The aim is to find the biaxial strain in the (0001) plane at which TaN (WC type) has a mean nearest-neighbour distance of 2.2052 Å, within 0.0020 Å. The runs were made with PBEsol in VASP 6.6.1. For this question the available settings are -4.5, -3, -1.5 and 0 %. No other values can be computed.

A first run is made at 0 %. It gives 2.2177 Å. It is known that stretching a crystal usually moves its atoms apart. As the value obtained so far is too high, the search moves to −3 %, and the result there is 2.1910 Å.

Drawing a straight line through the two latest points puts the target at roughly −1.4 %. At −1.5 %, the nearest available setting, the result is 2.2040 Å. This meets the target of 2.2052 Å within the tolerance, and no further runs are needed.